# Band gap among crystals of space group R3 that contain oxygen

Which of 15 crystals of space group R3 that contain oxygen has a band gap of 4.85 eV, within 0.20 eV? The band gap is calculated for one candidate at a time, with PBE in FLEUR. The geometries used here were relaxed with another method, PBEsol. The candidates and their known mean atomic mass are listed here.

| candidate | mean atomic mass (u) |
|---|---|
| AlGa2InO6 | 38 |
| LuAl3O6 | 35 |
| Mg2SiGeO6 | 25 |
| Al3InO6 | 29 |
| LaYSc2O6 | 41 |
| MgCdGeSnO6 | 42 |
| Mg2HfSiO6 | 35 |
| Zn5CdO6 | 45 |
| Mg2HfSnO6 | 44 |
| Sc3AlO6 | 26 |
| YSc2InO6 | 39 |
| KNaSb2O6 | 40 |
| CdCuSn2O6 | 51 |
| Li7BiO6 | 25 |
| TiFe2BiO6 | 46 |

Earlier results for crystals of space group R3 that contain oxygen help here. In these, the band gap is mostly smaller when the mean atomic mass is higher. We begin with CdCuSn2O6 and get 0.00 eV. That is too low. So a crystal with a lower mean atomic mass is next: Sc3AlO6, with 26 u. It gives 4.43 eV. The value is too low. A lower mean atomic mass should help, so we try Mg2SiGeO6 (25 u). It gives 4.75 eV. The result meets 4.85 eV. This is the crystal we sought, found after three runs.